**Finding a crystal with the wanted ionisation energy among films that contain oxygen**

Among 13 films that contain oxygen, we look for an ionisation energy of 4.5 eV, within 0.1 eV. One candidate at a time, PBE+D4 calculations in VASP 6.6.1 give the ionisation energy. All structures come from a prior relaxation with PBEsol.

The table below lists the band gap of each candidate from earlier calculations.

```
candidate              crystal structure                    film  band gap (eV)
MgZnO2(110)                       P4/mmm                   8.5 Å            1.3
Na2LiN3O6(010)                      Imm2                  15.4 Å            2.2
In2O3(110)                          C2/m                  12.7 Å            1.0
Al2O3(001)                          C2/m                  10.9 Å            2.8
K3Ca3Se2C3O7F3(11-20)                  –  8 Å, Se at the surface            2.8
CaSO4(110)                         F-43m                  12.0 Å            4.8
GaInO3(0001)                         R-3                  14.1 Å            1.8
CO2(001)                        P4_12_12                   5.6 Å            5.4
Bi2SeO2(101)                      I4/mmm                  11.1 Å            1.4
Au2O3(010)                          Fdd2                   9.6 Å            0.2
KCaCO3F(11-20)                         –   8 Å, O at the surface            3.9
Si2N2O(110)                       Cmc2_1                   9.4 Å            3.6
Bi2O3(010)                        P2_1/c                   8.1 Å            2.4
```

Earlier results for films that contain oxygen show that those with a larger band gap mostly have a higher ionisation energy. We use this to guide the choice.

The first candidate is KCaCO3F(11-20), and its ionisation energy comes out as 5.7 eV.

We need a lower result, so we take Bi2O3(010), with a smaller band gap of 2.4 eV. The calculation gives 5.0 eV.

A straight line through the last two results puts the target at a band gap of about 1.3 eV. Of the crystals left, MgZnO2(110) comes nearest, with 1.3 eV. It gives 4.5 eV.

That makes this crystal the one we want, and we stop here.